Using the unnamed code with r2SCAN, we search for the strain along [001] under uniaxial stress that gives SrTi2PbO6 (Imm2) a volume per atom of 12.52 Å³, accepting any result within 0.02 Å³ of this value. Only the settings -1.5, 0, +1.5 and +3 % are admissible in the runs, which means that the search proceeds over these values alone.

A first calculation at 0 % gives a value of 12.25 Å³.

As the current result is too low and stretching a crystal usually gives it more volume, the search continues on the side this indicates, with +3 %. That run gives 12.52 Å³. This lies within the tolerance around the target of 12.52 Å³, so the search ends here after two runs.